This experiment determines, with PBE+D3(BJ) in SIESTA, the biaxial strain in the (0001) plane at which Ga7As6P (R3m) has a minimum direct gap within 0.01 eV of 0.41 eV. Geometries were taken from a prior relaxation with PBE. The available settings are limited to -3.6, -2.4, -1.2 and 0 %, and each run uses one of these.

At -1.2 % the first result is 0.52 eV. With the result above the target and only one point available, a probe at -2.4 % follows and yields 0.58 eV. Estimate (straight line through the last two runs): about +1.0 %. Next run at 0 %, nearest available. Result: 0.41 eV. With this result inside the tolerance, the search is concluded.